Which of 10 crystals that contain aluminium has a volume per atom of 21.81 Å³, within 0.50 Å³? The volume per atom is calculated with PET-OMAD-S in UPET, one candidate at a time.

For every candidate the mean atomic mass is known in advance:

```
candidate      structure  mean atomic mass (u)
AlGaInSb3           P3m1                  96.1
AlGaAsP             P3m1                  50.7
Li2AlGa2As          P3m1                  42.5
Al8Sb3AsP4           R3m                  48.7
AlAgSeS              P-4                  61.5
AlIn3P4             P3m1                  61.9
ScAl7N8               Cm                  21.6
Ba3Al3Si2GeH3         R3                  52.1
TiAl3             P4/mmm                  32.2
HfAl2PbO6         P4/mmm                  53.6
```

In earlier results for crystals that contain aluminium, mean atomic mass and volume per atom mostly rise together. A candidate with a higher mean atomic mass is therefore expected to have a larger volume per atom. For AlGaInSb3, the first candidate, the volume per atom comes out as 30.66 Å³. The last result is too high. A lower mean atomic mass points to AlIn3P4 (61.9 u), which gives 24.11 Å³. A straight line through the last two results puts the target at a mean atomic mass of about 49.9 u. AlGaAsP comes nearest among those left, at 50.7 u, and gives 21.52 Å³. The result lies within the tolerance, so this is the crystal being sought.